The minimum direct gap of Ga7InSe7S (P3m1) was to be brought to 1.27 eV, within 0.05 eV, by choosing the biaxial strain in the (0001) plane. Each run used HSE06@PBE in GPAW. The crystal structures had been relaxed with r2SCAN+D3(BJ) before these calculations. Runs were possible only at 0, +1, +2 and +3 %.

Run 1 was made at 0 % and gave 1.61 eV. Since the opening run sat at the edge of the available settings and came out too high, only one direction was left to search. +2 % followed and returned 1.12 eV.

From a straight line through the last two points, the target lay at about +1.4 %. A run at the nearest available setting, +1 %, returned 1.36 eV. The target, 1.27 eV, was bracketed by +1 % and +2 % but not reached within the tolerance by either. Of the two, +1 % was closer and gave 1.36 eV. On a straight line between the results, the target fell at about +1.4 %.